Runs with LDA in Quantum ESPRESSO determine at which pressure the minimum direct gap of MgSn5O6 (Pm) comes to 1.033 eV, within 0.020 eV. Before these calculations, each structure was relaxed with r2SCAN+D3(BJ). Calculations can be run at 0, 2.5, 5 and 7.5 GPa only.

First run at 5 GPa: 0.939 eV. Too low, with no direction known from one run. A second run at 2.5 GPa yields 1.038 eV.

This is within the tolerance. The search is complete after two runs. By interpolation, exactly 1.033 eV corresponds to about 2.63 GPa.